**The biaxial strain in its plane that gives Ga2SeS (single layer) a chosen electron affinity**

For Ga2SeS (single layer), the electron affinity depends on biaxial strain in its plane. The aim is a value of 4.403 eV, within 0.030 eV. The calculations are done with PBE in GPAW. The settings at which a calculation may be performed are restricted to 0, +1, +2 and +3 %.

A first calculation at 0 % gives 3.996 eV. The first run used a setting at one end of the range. Its result was too low. Only settings on one side remain. The next run uses +2 %. It gives 4.328 eV. The result came closer to the target. The next run moves further, to +3 %. It yields 4.493 eV. Result: no setting fits. The neighbours +2 % and +3 % straddle the target of 4.403 eV. Both miss it by more than the tolerance. The closer value is 4.328 eV, for +2 %. A straight line between the two results reaches the target at about +2.5 %.